Matching a required change in volume per atom within bismuth-doped crystals

The search covers 11 bismuth-doped crystals, and ends when a candidate with a change in volume per atom of 1.370 %, within 0.100 %, is found. Each PBE calculation is done in the unnamed plane-wave code.

Previously calculated values of the distance to the site's neighbours are as follows for each candidate.

```
candidate     crystal structure                      defect  mean distance to neighbours (Å)
WSiC2                    P6_3mc  Bi-doped, cell of 32 atoms                             2.29
SrHfO3                   I4/mcm  Bi-doped, cell of 40 atoms                             2.83
Cu2HgSnS4                 I-42m  Bi-doped, cell of 32 atoms                             2.67
Zr2HfTiO8                    Pm  Bi-doped, cell of 48 atoms                             2.33
ZnS                         R3m  Bi-doped, cell of 40 atoms                             2.62
Si4GeSn3                     Cm  Bi-doped, cell of 32 atoms                             2.81
Sn3Te2S                   P-3m1  Bi-doped, cell of 24 atoms                             3.20
Si3Ge5                     P3m1  Bi-doped, cell of 72 atoms                             2.70
Zn3Be2Te3Se2                R3m  Bi-doped, cell of 30 atoms                             2.65
MgMnTe2                   P-4m2  Bi-doped, cell of 32 atoms                             3.08
MoSiC2                      R3m  Bi-doped, cell of 28 atoms                             2.32
```

For bismuth-doped crystals, previous results suggest that the change in volume per atom is mostly smaller when the distance to the site's neighbours is larger, and the candidates are chosen with this in mind.

1. Starting with Bi-doped ZnS, the result is 2.497 %.
2. The value is above the target. The next candidate has a larger distance to the site's neighbours: Bi-doped SrHfO3, at 2.83 Å, which gives 0.145 %.
3. Drawing a straight line through the two latest results gives a distance to the site's neighbours of about 2.72 Å. Bi-doped Si3Ge5, with 2.70 Å, is the nearest of those remaining and gives 1.269 %.
4. On a linear estimate, the target corresponds to a distance to the site's neighbours near 2.69 Å. Among the remaining crystals Bi-doped Cu2HgSnS4 is closest, at 2.67 Å, and its result is 1.437 %.

This is the crystal being sought, so the search ends here.